The search covers 13 crystals of space group Pmmm, with a target density of states near the Fermi level of 0.56 states/eV per atom and a tolerance of 0.04 states/eV per atom. Calculations are made with PBEsol in VASP 6.6.1, one candidate at a time. From previous calculations, the volume per atom is available for each candidate. These values are given below.

```
candidate  volume per atom (Å³)
TaCo2Mo                    13.1
Na3InO2                    17.2
CdHg2SnS4                  20.9
AlCo2Ni                    11.0
FeNiPdRh                   12.7
ScNbGa2                    16.8
Mn4Fe3Pt                   10.8
V2GePb                     16.6
CaZn2SbP                   22.2
Ti2Nb2CN3                  10.1
Ti2AlGa                    15.4
NbCoRuMo                   14.0
Ta3Mo5                     16.1
```

Earlier results for crystals of space group Pmmm show that those with a larger volume per atom mostly have a lower density of states near the Fermi level. This is used to guide the choice of candidates. The search starts with TaCo2Mo, for which 0.90 states/eV per atom is obtained. Too high. A larger volume per atom is chosen next, that of Ta3Mo5 (16.1 Å³), which yields 0.54 states/eV per atom. The crystal sought is thus identified after two runs.